Which of 14 crystals of two elements has a density of states near the Fermi level of 0.42 states/eV per atom, within 0.05 states/eV per atom? The density of states near the Fermi level is computed one candidate at a time with TPSS in Quantum ESPRESSO. All structures had been relaxed with r2SCAN before these runs.

For all candidates the mean atomic mass is known already:

| candidate | structure | mean atomic mass (u) |
|---|---|---|
| TiH | P4_2/mmc | 24 |
| Cr3Pt | Pm-3n | 88 |
| TaRu2 | P6_422 | 128 |
| MnCo | WC type | 57 |
| WP | rock salt | 107 |
| Mo2Si | P-62m | 73 |
| HfN | rock salt | 96 |
| HfC | rock salt | 95 |
| W3Mo5 | Cmm2 | 129 |
| MoP2 | Cmc2_1 | 53 |
| TaAg3 | Cu3Au type | 126 |
| TaW3 | Cu3Au type | 183 |
| NbN | rock salt | 53 |
| LaB6 | Pm-3m | 29 |

Among crystals of two elements, those with a higher mean atomic mass have mostly had a higher density of states near the Fermi level in earlier results. That guides which candidate to try.

I started with LaB6. Its density of states near the Fermi level comes out as 0.13 states/eV per atom.

As the value fell short of the target, NbN, whose mean atomic mass is higher at 53 u, was calculated next and gave 0.43 states/eV per atom.

So this one matches 0.42 states/eV per atom, and the search ends here.